The target is a band gap of 3.07 eV, with a tolerance of 0.10 eV, among 13 crystals of three elements. Each candidate is calculated separately with PBEsol in GPAW. Before these calculations, the structures had been relaxed with r2SCAN. The mean atomic mass is already known for every candidate and is listed below.

| candidate | structure | mean atomic mass (u) |
|---|---|---|
| SnSiO4 | C222_1 | 35.13 |
| Sr2SnS4 | Ama2 | 60.31 |
| TaNbO5 | Pm | 50.55 |
| V6SiAs | Pm-3 | 51.08 |
| Ti2SeS | Imm2 | 51.69 |
| Sn4Se7S | C2 | 88.31 |
| Y2Si2O7 | C2/m | 31.45 |
| HfTiTe4 | P-4m2 | 122.79 |
| Li6VBr8 | Fm-3m | 48.79 |
| GaAlAs2 | Cm | 61.64 |
| SnSiO4 | Pc | 35.13 |
| ZrHf5C6 | C2/m | 87.98 |
| LuGa3Te4 | I422 | 111.82 |

For crystals of three elements, earlier results link a higher mean atomic mass to a smaller band gap in most cases. This is used to pick the next candidate. The search begins with HfTiTe4, which gives 0.00 eV. Too low. The next candidate is Sr2SnS4, whose mean atomic mass is lower at 60.31 u, and it gives 2.46 eV. From the last two results, the linear estimate is a mean atomic mass of about 44.82 u. Among those left, Li6VBr8 is nearest with 48.79 u. It gives 1.20 eV. The result for Li6VBr8 moved away from the target, against the rule of thumb, so the mean atomic mass is not all that matters here. The search goes on. To bring the value up, the next candidate has a lower mean atomic mass: Y2Si2O7 (31.45 u). The result is 4.76 eV. To bring the value down, the next candidate has a higher mean atomic mass: SnSiO4 (C222_1) (35.13 u). The result is 3.07 eV. With this result inside the tolerance, the search is complete after five runs.